Using VASP 6.6.1 with AM05, we vary the strain along [001] under uniaxial stress for Be12Pt (I4/mmm) until its volume per atom comes to 8.452 Å³, within 0.008 Å³. Only the settings 0, +0.75, +1.5 and +2.25 % can be computed, and the search is restricted to them.

Starting from 0 %, the calculation returns 8.344 Å³.
So far the result is too low. It is known that stretching a crystal usually gives it more volume. This points to +1.5 % as the next setting, which yields 8.449 Å³.
With this, the target is met and the search is complete.